Setting the biaxial strain in the (010) plane to match a wanted density for TiNbVMoSi4 (Pmm2)

We want to find the biaxial strain in the (010) plane at which TiNbVMoSi4 (Pmm2) has a density of 5.78 g/cm³, give or take 0.01 g/cm³. The runs use LDA in SIESTA. You can choose from -2.4, -1.2, 0, +1.2 and +2.4 %. Other settings cannot be run.

The first run, at 0 %, gives 5.86 g/cm³.

We know that stretching a crystal usually lowers its density. With the current value too high, the workflow steps to +1.2 % and obtains 5.79 g/cm³. This meets the target within the tolerance. The search took two runs in total.